# Search for the share of Ga replaced by Al at which Zn3Ga2O6 (R3m) reaches a given band gap

The search looks for the share of Ga replaced by Al that brings the band gap of Zn3Ga2O6 (R3m) to 1.6 eV within 0.1 eV, using PBE calculations in VASP 6.6.1. Only the settings 0, 25, 50, 75 and 100 % are available for runs.

Starting at 75 %, the result is 1.4 eV. The result lies below the target, and a single run gives no direction. The run at 25 % gives 1.0 eV. The last step moved away from the target, so 100 %, in the opposite direction, is tried next. It gives 1.6 eV. This meets the target 1.6 eV within the tolerance. The search ends here, after three runs.